**Share of Nb replaced by W as a route to a target volume per atom in NbC (rock salt)**

To find the share of Nb replaced by W that brings the volume per atom of NbC (rock salt) to 10.92 Å³ within 0.05 Å³, runs with PET-OMat-S in UPET are made at several settings. Runs could be performed at 0, 37.5, 50, 87.5 and 100 % and at no other settings.

To begin with, a run at 0 % gives 11.43 Å³. With the first run placed at the extreme end of the range and its result too high, the search could only move in one direction. 50 % was therefore tried next, giving 10.93 Å³. That result is within the tolerance, and no further runs were needed.